## Locating the biaxial strain in the (100) plane at which CaCeZr2O7 (Imma) reaches a target mean nearest-neighbour distance

CaCeZr2O7 (Imma): the biaxial strain in the (100) plane is sought at which the mean nearest-neighbour distance equals 2.162 Å within 0.002 Å. Runs use PBE in VASP 6.6.1. The available settings are limited to -1.5, 0, +1.5 and +3 %.

The first run, at 0 %, gives 2.142 Å. The last result was too low. Given that stretching a crystal usually moves its atoms apart, +3 % is chosen next. It yields 2.163 Å.

This meets the target. Result: +3 %, 2.163 Å, after two runs. Interpolation between runs puts exactly 2.162 Å at about +2.86 %.